# Share of Zn replaced by Cd required for a target formation energy in MgZn5O6 (C2)

Which share of Zn replaced by Cd brings the formation energy of MgZn5O6 (C2) to −1.40 eV/atom, within 0.02 eV/atom? PBEsol calculations in GPAW are made at several settings to find out. Runs are available only at 0, 20, 60, 80 and 100 %.

The search starts at 0 %, which gives −1.65 eV/atom. The starting setting lay at the limit of the range, and its value was below the target. All remaining candidates lay on one side of it. 60 % was tried next and gave −1.41 eV/atom. This lies within the tolerance of the target, so the search ends.